Finding the right strain along [0001] under uniaxial stress for a chosen minimum direct gap in B6O (R-3m)

The question here is which strain along [0001] under uniaxial stress brings the minimum direct gap of B6O (R-3m) to 2.00 eV, within 0.01 eV. We answer it with LDA calculations in GPAW 26.7.0. The structures themselves were not relaxed in these calculations. That step had been done earlier with r2SCAN. Only -4.5, -3, -1.5 and 0 % are available as settings for the runs.

The search opens at 0 %, with a result of 1.91 eV.

The opening run sat at one end of the range of settings, and its value was too low. With only one direction left to explore, we move to -3 %, which produces 1.98 eV.

On a straight line through the last two points, the target sits at about -3.9 %. The closest setting available is -4.5 %, with a result of 2.00 eV.

This is close enough to the target of 2.00 eV, and the search stops.